Finding the biaxial strain in the (001) plane that gives TiO2 (rutile) the wanted electronic permittivity

Here we search for the biaxial strain in the (001) plane that gives TiO2 (rutile) an electronic permittivity of 7.877, within 0.008. Each run is a calculation with PBE in VASP. The available settings are 0, +0.75, +1.5 and +2.25 %, and runs can only be done at these values.

The first run, at +1.5 %, gives 7.828. Too low. To see which way the value moves, we need a second run, this time at +0.75 %. It gives 7.880. This falls within the tolerance, so the search is finished.